To find which of 10 crystals of two elements has a band gap of 1.0 eV, within 0.1 eV, we run HSE06 calculations in the unnamed code on one candidate at a time. Before these calculations, the structures had been relaxed with a different method, PBE.

The mean atomic mass of every candidate is already known:

\begin{tabular}{lr}
\hline
candidate & mean atomic mass (u) \\
\hline
CoTe (NiAs type) & 93.3 \\
Cr2F5 (C2/c) & 28.4 \\
LaF3 (Fm-3m) & 49.0 \\
In2O (Pn-3m) & 81.9 \\
MgSe (rock salt) & 51.6 \\
SiC11 (Cm) & 13.4 \\
Si7Ge3 (Imm2) & 41.4 \\
Si7Ge5 (P3m1) & 46.6 \\
SiGe (R-3m) & 50.4 \\
SnO2 (C2/m) & 50.2 \\
\hline
\end{tabular}

In earlier results for crystals of two elements, the band gap mostly falls as the mean atomic mass rises, so a higher mean atomic mass points to a smaller band gap. This guides our choice.

First comes Si7Ge5: 0.8 eV. That is too low, so the next crystal should have a lower mean atomic mass: Si7Ge3, with 41.4 u. It gives 1.1 eV. So this is the crystal we wanted, found after two runs.